**Determination of the strain along [0001] under uniaxial stress that yields a prescribed transverse strain in CrAgS2 (R3m)**

A sequence of runs with PBE in CP2K 2026.2 is carried out to identify the strain along [0001] under uniaxial stress at which the transverse strain of CrAgS2 (R3m) equals 0.58 % within 0.08 %. The settings considered here are restricted to -2, -1, +1 and +2 %.

An initial run is made at +2 % and results in -0.68 %. It is known that a crystal that is stretched in one direction usually shrinks across it. With the current value too low, the calculation was therefore repeated at -1 %, which yielded 0.36 %.

A straight line through the last two runs reaches the target at about -1.6 %. The nearest available setting, -2 %, gives 0.74 %. Between the neighbouring settings -2 % and -1 %, the computed values pass the target of 0.58 %, but neither is within the tolerance. The smallest deviation is found for -2 %, at 0.74 %. Interpolating linearly between the two gives an estimate of about -1.6 % for the target.